The goal is a maximum zone-centre phonon frequency without LO shift of 625 cm⁻¹, within 20 cm⁻¹, found among 9 crystals that contain niobium. The maximum zone-centre phonon frequency without LO shift of each candidate is calculated in turn with PET-MAD-S 1.6 in UPET 0.3.1. Here is the volume per atom of each candidate, from earlier calculations.

| candidate | volume per atom (Å³) |
|---|---|
| Ta2NbWSe8 (P2/m) | 22.1 |
| NbMo3As4 (Pm) | 16.8 |
| TiNb5N6 (R32) | 10.5 |
| Nb3W (Fm-3m) | 17.6 |
| ZrHfNbN3 (Imm2) | 11.6 |
| Ta2Nb3C5 (R-3m) | 11.3 |
| TaNbC2 (C2/m) | 11.2 |
| Nb2Al2CN3 (Cmmm) | 9.9 |
| Nb2WMo (Cmm2) | 17.0 |

Among crystals that contain niobium, a larger volume per atom has mostly gone with a lower maximum zone-centre phonon frequency without LO shift in earlier results. That guides the choice here.

Candidate one is NbMo3As4, which gives 277 cm⁻¹. That is below the target. A crystal with a smaller volume per atom should help, so Nb2Al2CN3 (9.9 Å³) is next, giving 763 cm⁻¹. The linear estimate is a volume per atom of about 11.9 Å³. ZrHfNbN3, whose volume per atom is 11.6 Å³, comes nearest and gives 526 cm⁻¹. By a linear estimate, the target needs a volume per atom of about 10.9 Å³. Among the remaining crystals, TaNbC2 is closest at 11.2 Å³. Its result is 616 cm⁻¹. That matches 625 cm⁻¹ within the tolerance, so this is our crystal.